Using PW91 in SIESTA 5.4.2, we will calculate the maximum gap near the Fermi level of 10 point defects in crystals that contain zinc one by one until we find one at 3.849 eV, allowing a deviation of 0.060 eV. Here is the change in volume per atom of every candidate, taken from earlier calculations:

| candidate | crystal structure | defect | change in volume (%) |
|---|---|---|---|
| Zn8SeS7 | Pm | 12.5% Al | 2.12 |
| MgZn2Cd3S6 | P3m1 | Li-doped, cell of 36 atoms | −1.47 |
| CdZnS2 | P3m1 | Mg-doped, cell of 36 atoms | 0.96 |
| Zn2HgS3 | P6_3mc | Al-doped, cell of 36 atoms | −0.52 |
| RbZnF3 | cubic perovskite | Cd-doped, cell of 40 atoms | 2.91 |
| ZnPbO2 | P4/nmm | 12.5% Al, +2% biaxial strain in the (001) plane | −0.09 |
| ZnS | Imm2 | 6.25% P, +0.75% biaxial strain in the (110) plane | 0.14 |
| Li2ZnCdP2 | R3m | 14.3% Bi | 2.53 |
| Zn2SeS | Pmn2_1 | 25% As | 1.82 |
| Zn2SiO4 | I-42d | In-doped, cell of 28 atoms | 5.33 |

Here a trend helps: among point defects in crystals that contain zinc, a larger change in volume per atom mostly goes with a larger maximum gap near the Fermi level, according to earlier results. This guides which candidate to try next.

To start, we calculate Li-doped MgZn2Cd3S6 and obtain 1.595 eV. Because the result is too low, we choose Cd-doped RbZnF3, whose change in volume per atom of 2.91 % is larger. Its result is 3.850 eV. This is the crystal we were looking for, so the search is finished.